For LaLuMgO4 (I4mm), the pressure is varied until the minimum direct gap is 2.842 eV within 0.005 eV. Each run is a PBEsol+D3 calculation in GPAW. Structures were relaxed beforehand with r2SCAN. Possible settings: 0, 3, 6, 9 and 12 GPa only.

The first run, at 0 GPa, gives 2.921 eV. The first run used an extreme setting and gave a value that is too high, so only settings on one side remain. Next is 6 GPa, which gives 2.868 eV.

A linear estimate from the last two runs points to about 8.9 GPa. The closest available setting, 9 GPa, gives 2.839 eV. Target reached within the tolerance after three runs, so no further runs are needed.